### W4TeS7 (Cm): volume per atom against strain along [100] under uniaxial stress

At which strain along [100] under uniaxial stress does the volume per atom of W4TeS7 (Cm) reach 17.533 Å³, within 0.020 Å³? Calculations with GFN1-xTB in tblite answer this. The runs are limited to -1.6, -0.8, 0, +0.8 and +1.6 %.

The search begins with a run at 0 %, which gives 17.435 Å³. The value so far is too low. We know that stretching a crystal usually gives it more volume. This points to +0.8 % as the next setting. It gives 17.525 Å³. The tolerance is met, so the search ends. It took two runs in total.